### Target band gap: candidates among crystals that contain antimony

The task is to find a band gap of 0.72 eV, within 0.10 eV, among 15 crystals that contain antimony. Candidates are calculated one at a time using PBEsol in SIESTA 5.4.2. Structures used here come from earlier relaxations with r2SCAN.

We start from the mean atomic mass of each candidate, already available and shown below.

```
candidate     structure  mean atomic mass (u)
NbSbO4             Pnna                 46.44
In7Sb6As            R3m                114.94
Mg2Bi3SbO12        Cmm2                 54.96
In2SbN              R3m                 91.35
Zr3TiCo4Sb4       P-43m                 87.03
Ga3SbAsP             Cm                 72.80
Al3Ga4Sb7           R3m                 86.58
AlGa6Sb4N3          R3m                 69.60
NbGa2SbO8            Cm                 40.18
AlB3Sb4            Amm2                 68.31
CuSbS2             Pnma                 62.36
Y2Sc2AlInSb6       P2/m                 95.01
ScSbO3              R-3                 42.94
Nb3Sb             Pm-3n                100.12
AlIn4Sb5            R3m                109.51
```

Among crystals that contain antimony, a higher mean atomic mass has mostly gone with a smaller band gap in earlier results, and the search uses this as a guide. The calculation for Nb3Sb, the first candidate, yields a band gap of 0.00 eV. Too low. The next choice is Al3Ga4Sb7, whose mean atomic mass of 86.58 u is lower, and its result is 0.38 eV. The straight line through the last two results reaches the target at a mean atomic mass of about 74.47 u. Next is Ga3SbAsP, whose mean atomic mass of 72.80 u is nearest, and the result is 0.41 eV. The result falls short of the target. We move to a lower mean atomic mass and take CuSbS2 (62.36 u), which yields 0.75 eV. With this, the crystal that was looked for is found.